Screening crystals of space group R-3 that contain oxygen for a given minimum direct gap

Which of 9 crystals of space group R-3 that contain oxygen has a minimum direct gap of 4.5 eV, within 0.1 eV? The minimum direct gap is calculated with PBEsol in Quantum ESPRESSO 7.5, one candidate at a time. Each candidate has a formation energy from earlier calculations. These are listed below.

| candidate | formation energy (eV/atom) |
|---|---|
| CdTiO3 | -2.358 |
| CsAlC2O6 | -2.016 |
| Na2SnTeO6 | -1.457 |
| Y2TeO6 | -2.440 |
| ZrAg2WO6 | -1.890 |
| SnPbBi2O6 | -1.279 |
| YAlO3 | -3.263 |
| ScInBi2O6 | -1.879 |
| NbCuO3 | -1.927 |

Among crystals of space group R-3 that contain oxygen, a higher formation energy has mostly gone with a smaller minimum direct gap in earlier results. The search uses this as a guide.

1. First, Na2SnTeO6 is calculated. Result: 1.2 eV.
2. The value is too low. The candidate Y2TeO6 has a lower formation energy, -2.440 eV/atom, and its result is 3.1 eV.
3. Fitting a straight line to the last two points places the target near a formation energy of -3.164 eV/atom. YAlO3, with -3.263 eV/atom, is nearest among those left and yields 4.8 eV.

No match was found in this search. Based on the computed values and the rule used to pick candidates, the crystal sought should have its formation energy between -3.263 eV/atom and -2.440 eV/atom. The untried candidates all lie outside this range. YAlO3 came closest, with 4.8 eV.